Using VASP 6.6.1 with PBE, I looked for the biaxial strain in the (11-20) plane at which the density of Mg3Si2SnN6 (P31m) came to 3.880 g/cm³, allowing a deviation of 0.008 g/cm³. The set of settings open to calculation was -1, 0, +1 and +2 %, and nothing else.

At 0 %, the first result was 3.830 g/cm³.

The result so far was too low, and stretching a crystal usually lowers its density. That pointed to -1 % as the next setting, which gave 3.882 g/cm³.

With that run inside the tolerance, the search was complete after two runs.